Screening crystals that contain zinc for a chosen minimum direct gap

Among 12 crystals that contain zinc, we look for a minimum direct gap of 3.0 eV within 0.2 eV. Candidates are run one after another, with PBE0@PBE in GPAW 26.7.0. The structures were relaxed beforehand with PBE.

For all candidates, the mean atomic mass is known in advance:

```
candidate          mean atomic mass (u)
Zn2Al3GaO8 (Cm)                   29.24
ZnO (zinc blende)                 40.69
MgZn2O3 (P3m1)                    33.84
ZnS (wurtzite)                    48.72
ZnF2 (rutile)                     34.46
ZnCdSeS (Pmm2)                    72.21
Mg7ZnO8 (P2/m)                    22.72
MgZn5S6 (Cm)                      45.30
ZnCdO2 (Pmn2_1)                   52.45
MgZn5O6 (P31m)                    37.27
Zn4Te2SeS (Pm)                    78.47
Zn3TeSeS (P3m1)                   72.46
```

Earlier results show a trend for crystals that contain zinc. A higher mean atomic mass usually comes with a smaller minimum direct gap. We choose candidates with this in mind.

1. We calculate Zn3TeSeS first and get 1.9 eV.
2. This is too low, so we pick a crystal with a lower mean atomic mass: ZnCdO2, at 52.45 u. It gives 2.2 eV.
3. Since the result is too low, the next candidate has a lower mean atomic mass: ZnO, at 40.69 u, giving 3.1 eV.

The result meets the target of 3.0 eV, so this is our crystal.